For ZrHfS4 (P2/m), the biaxial strain in the (100) plane is varied until the mean nearest-neighbour distance is 2.546 Å within 0.001 Å. Each run is a SevenNet-0+D3(BJ) calculation in SevenNet 0.13.0. The settings open to us are limited to -2, -1, 0, +1 and +2 %.

Run one is at −1 % and gives 2.533 Å.

Current result too low, and stretching a crystal usually moves its atoms apart, so the search moves to +1 %. Result: 2.546 Å. The search ends with this run, as the result lies within the tolerance.